# Looking for a target minimum direct gap among crystals that contain gallium

This search goes through 8 crystals that contain gallium to find one with a minimum direct gap of 0.60 eV, within 0.10 eV. The minimum direct gap is calculated for one candidate at a time, using LDA in CP2K 2026.2. All geometries were relaxed with PBEsol beforehand.

Known mean atomic mass of the candidates:

| candidate | structure | mean atomic mass (u) |
|---|---|---|
| Ga2InBiO6 | R3 | 56 |
| Y2Sc2GaN5 | R3m | 41 |
| AlGa2As2P | P3m1 | 58 |
| Ga3AlAs4 | Pmm2 | 67 |
| AlGaCu2O4 | P-3m1 | 36 |
| Al6GaN7 | R3m | 24 |
| GaInN2 | Cm | 53 |
| AlGa3O6 | R32 | 33 |

The choice is guided by a trend seen in earlier results for crystals that contain gallium: the ones with a higher mean atomic mass mostly have a smaller minimum direct gap. The first candidate, Y2Sc2GaN5, gives 1.02 eV. That is too high. The next candidate, Ga2InBiO6, has a higher mean atomic mass (56 u) and gives 2.43 eV. Ga2InBiO6 does not follow the rule of thumb: its result moved away from the target. So the mean atomic mass is not everything, and we continue. To bring the value down, we choose a crystal with a higher mean atomic mass, namely Ga3AlAs4 (67 u). The result is 0.61 eV. The result falls inside the tolerance, so this crystal is the one we were after.